The aim is to identify the share of P replaced by As for which Ca2PI (R-3m) exhibits a mean nearest-neighbour distance of 2.968 Å within 0.003 Å. The calculations employ PBEsol as implemented in VASP. The set of settings at which runs were possible comprises 0, 33.3, 66.7 and 100 % and no others.

At 33.3 %, the first result is 2.954 Å.

The first value is below the target, and a single point cannot show the trend. A run at 66.7 % therefore follows, giving 2.966 Å.

The value thus meets the target of 2.968 Å within the stated tolerance, and the search ends here after two runs.